Among 10 crystals that contain arsenic, the search is for one with a formation energy of -0.357 eV/atom within 0.008 eV/atom, using SevenNet-l3i5 calculations in SevenNet 0.13.0, one candidate at a time. Known in advance, the mean atomic mass of the candidates is shown below.

| candidate | mean atomic mass (u) |
|---|---|
| Al3SbAs2 (C222_1) | 59 |
| AlGa4Sb2As3 (Cm) | 77 |
| AlInAs2 (P-3m1) | 73 |
| Al2Ga4As3P3 (P3m1) | 54 |
| Al3GaIn2Sb3As3 (Cm) | 81 |
| CsRbFe4As4 (Cmmm) | 74 |
| Ga3SbAsP (P3m1) | 73 |
| Zn4Si3GeAs8 (C2) | 64 |
| Ga4As3P (R3m) | 67 |
| CdGeAs2 (I-42d) | 84 |

Among crystals that contain arsenic, a higher mean atomic mass has mostly gone with a higher formation energy in earlier results. The choice of candidates follows this trend.

1. For AlGa4Sb2As3, the first candidate, the formation energy comes out as -0.270 eV/atom.
2. With the result too high, AlInAs2 is chosen for its lower mean atomic mass of 73 u. It yields -0.152 eV/atom.
3. Contrary to expectation, the value for AlInAs2 is further from the target, showing that the mean atomic mass is not the only factor. The search continues from here. Since the result is above the target, the next candidate has a lower mean atomic mass. The choice is Al2Ga4As3P3 (54 u), which gives -0.434 eV/atom.
4. According to a straight line through the last two points, a mean atomic mass of about 59 u should meet the target. The closest remaining choice, Al3SbAs2 at 59 u, gives -0.361 eV/atom.

Its value matches the target of -0.357 eV/atom within the tolerance, so the search ends here.